The question addressed here is what share of S replaced by Te gives CuInS2 (I-42d) a density of 4.77 g/cm³, to within 0.06 g/cm³. Each step is a calculation with r2SCAN, carried out in VASP. The available settings are limited to 0, 25, 50, 75 and 100 %.

The search begins at 100 %, which yields 5.94 g/cm³. The first run used a setting at one end of the available range, and its value was too high. Only settings on one side therefore remain, and the next is 50 %, which gives 5.53 g/cm³. The last step went in the right direction but not far enough, so the next run is at 25 %, further on. It gives 5.18 g/cm³.

Still short of the target, though heading the right way. Continuing to 0 % gives 4.75 g/cm³. This meets the target within the tolerance, and the search finished after four runs. For exactly 4.77 g/cm³, interpolation between runs gives a setting of about 1.2 %.

For reference, the runs are summarised below in the order in which they were performed.

```
share replaced (%),density (g/cm³)
100,5.94
50,5.53
25,5.18
0,4.75
```